At which biaxial strain in the (0001) plane does the volume per atom of ScMn2InO6 (P-3m1) come to 11.418 Å³, within 0.020 Å³? We run PET-OMat-S calculations in UPET 0.3.1 to find out. At present the workflow accepts just the settings -3.6, -2.4, -1.2 and 0 %.

Our first run uses 0 % and returns 11.871 Å³. The last run leaves the value too high. It is known that stretching a crystal usually gives it more volume. Accordingly, the next run takes −2.4 %, giving 11.564 Å³. A straight line through the last two runs reaches the target at about −3.5 %. The nearest available setting is −3.6 %, and it gives 11.406 Å³. The value is close enough to 11.418 Å³, so no further runs follow.